Search of crystals of three elements for a crystal of given mean nearest-neighbour distance

Question: which of 12 crystals of three elements reaches a mean nearest-neighbour distance of 2.530 Å, within 0.030 Å? I compute candidates one by one using PBEsol in VASP. The mean atomic mass is already known for each candidate, as listed below.

```
candidate  structure  mean atomic mass (u)
B4SbP3         P-43m                  32.2
NiIrGe        Pmn2_1                 107.8
VGeO4           Cmmm                  31.3
SrCaF4          Imma                  33.9
Ba3MgSi8        Cmmm                  55.1
TaNi2Pb      Heusler                 126.4
Hg4Se3S           Cm                 133.9
Zn2HgTe3      P6_3mc                 119.0
YTaO4       I4_1/amd                  55.6
YGaSb2        C222_1                 100.5
Ta3NbS10          Cm                  68.3
TaMo3N4         P2/m                  65.6
```

Guide for the choice: in earlier results for crystals of three elements, crystals with a higher mean atomic mass have mostly had a larger mean nearest-neighbour distance.

The first candidate is TaMo3N4, and its mean nearest-neighbour distance comes out as 2.170 Å. Below the target, so the next candidate should have a higher mean atomic mass. NiIrGe, at 107.8 u, gives 2.430 Å. Fitting a straight line to the last two results gives a mean atomic mass of about 124.0 u. The nearest candidate left is TaNi2Pb, at 126.4 u, which gives 2.685 Å. From a straight line through the two latest results, the target lies near a mean atomic mass of 115.1 u. Zn2HgTe3, with 119.0 u, is closest and gives 2.663 Å. After four runs, I find no untried candidate with a mean atomic mass between 107.8 u and 119.0 u, which is the range where the results so far and the search rule place the wanted crystal. The closest result was that of NiIrGe, at 2.430 Å.